At which pressure does the basal-plane product of resistivity and mean free path of NbN (NiAs type) reach 28.37 ×10⁻¹⁶ Ω m², within 0.08 ×10⁻¹⁶ Ω m²? We answer this with calculations using r2SCAN in the unnamed plane-wave code. The available settings are 0, 4, 8 and 12 GPa. Values between them cannot be run.

Run 1 is at 0 GPa and gives 28.88 ×10⁻¹⁶ Ω m². The result of the first run, made at the edge of the range of settings, was above the target. This leaves settings on one side only. Of these, 4 GPa is run next, with the result 28.33 ×10⁻¹⁶ Ω m².

No further runs are needed, because this value is within the tolerance. In total, the search took two runs. Exactly 28.37 ×10⁻¹⁶ Ω m² would lie at about 3.71 GPa, by interpolation between the runs.